Screening crystals that contain tin for a target formation energy

Worked exercise: from a list of 14 crystals that contain tin, identify one with a formation energy of -0.99 eV/atom, give or take 0.10 eV/atom. The calculations use MACE-MPA-0 in MACE and are done one by one. We begin with the volume per atom of each candidate, known from previous calculations and set out below.

```
candidate      structure  volume per atom (Å³)
Ge3SnSe2S2          Imm2                  25.4
SiGe2SnO8           C2/c                   9.9
Ca2HfSnO6           I4/m                  13.1
Na2SnPCO7         P2_1/m                  14.3
Sn2SO3              R-3m                  17.1
Rh3Sn2S2            R-3m                  17.8
Sr4ZrHf2SnO12       P2/m                  14.0
Si2Ge2SnC           P3m1                  19.9
Cu2SnO4           spinel                  11.7
NiCuSn2            P-3m1                  18.4
SnSeO5              Pnma                  17.5
Ge2SnTe3          P4/mmm                  29.0
ZnSnO2              I4mm                  16.4
Ba2Sn2Te3Se3       P-6m2                  33.5
```

Earlier results for crystals that contain tin show that those with a larger volume per atom mostly have a higher formation energy. We use this to guide the choice. Take Ge3SnSe2S2 first. Its calculated formation energy is -0.26 eV/atom. Since the value is too high, we choose Si2Ge2SnC, with a smaller volume per atom of 19.9 Å³, and obtain 0.28 eV/atom. Against expectation, Si2Ge2SnC moves us away from the target, so the volume per atom alone cannot guide the choice. We go on. To bring the value down, we move to Ca2HfSnO6, whose volume per atom of 13.1 Å³ is smaller. Its result is -2.93 eV/atom. A linear estimate from the last two results points to a volume per atom of roughly 17.2 Å³. Among those not yet tried, Sn2SO3 lies nearest with 17.1 Å³, and we obtain -1.28 eV/atom. Drawing a straight line through the two most recent results, we expect the target near a volume per atom of 17.8 Å³. The closest remaining candidate is Rh3Sn2S2, at 17.8 Å³, which yields -0.51 eV/atom. That is too high, so we turn to a crystal with a smaller volume per atom: SnSeO5, whose volume per atom is 17.5 Å³. It gives -1.02 eV/atom. This crystal is therefore the one we wanted, found after six runs.